The aim is to find the biaxial strain in the (100) plane at which the band gap of AlGaO3 (Cm) reaches 3.054 eV, within 0.007 eV. Calculations with PBE in SIESTA 5.4.2 are used to answer this. Before these calculations, all structures had been relaxed using PBEsol. Runs can be carried out at -0.75, 0, +0.75 and +1.5 %, and at no other settings.

For the first run, at 0 %, the value obtained is 3.152 eV. Because the value exceeds the target and one run gives no direction, the next calculation is made at -0.75 %, with the result 3.199 eV.

A straight line through the last two runs reaches the target at about +1.56 %. The nearest available setting is +1.5 %, which gives 3.055 eV. With 3.055 eV at +1.5 %, the target of 3.054 eV is met, and three runs were needed.